The defect formation energy of 10 point defects in crystals that contain potassium is calculated one by one with PET-OMAD-S in UPET 0.3.1 until one comes to 1.4 eV within 0.1 eV.

Earlier calculations provide the outward shift of the neighbours for all candidates, as shown here.

| candidate | crystal structure | defect | mean outward shift of neighbours (Å) |
|---|---|---|---|
| K2Ga3 | I4/mmm | Ga vacancy (4-fold site), cell of 29 atoms | −0.1 |
| KCdCl3 | cubic perovskite | Cd vacancy, cell of 39 atoms | 0.1 |
| KLaAl8 | C2/m | Al vacancy (site 3 of 4), cell of 29 atoms | −0.2 |
| KZnBi | P4/nmm | Zn-on-Bi antisite, cell of 24 atoms | 0.0 |
| KSc3VP4 | P-43m | V vacancy, cell of 35 atoms | 0.2 |
| KZn4As3 | P4/mmm | K vacancy, cell of 31 atoms | 0.0 |
| KCu4Se3 | P4/mmm | Cu vacancy, cell of 31 atoms | −0.1 |
| KBaNa4 | P-6m2 | Na-on-K antisite, cell of 36 atoms | −0.1 |
| K2Mg3Ga3 | R3m | Mg vacancy (next to 4 Ga and 4 K), cell of 31 atoms | −0.1 |
| K | bcc | K vacancy, cell of 31 atoms | −0.1 |

The candidates are point defects in crystals that contain potassium. Earlier results for point defects in crystals that contain potassium indicate that a larger outward shift of the neighbours mostly comes with a higher defect formation energy, and this guides which candidate is tried.

A first calculation for the K vacancy in K yields 0.3 eV. The result falls short of the target. Next is the Zn-on-Bi antisite in KZnBi, whose outward shift of the neighbours is larger at 0.0 Å, and it gives 1.4 eV. This crystal is the one sought, and the search ends after two runs.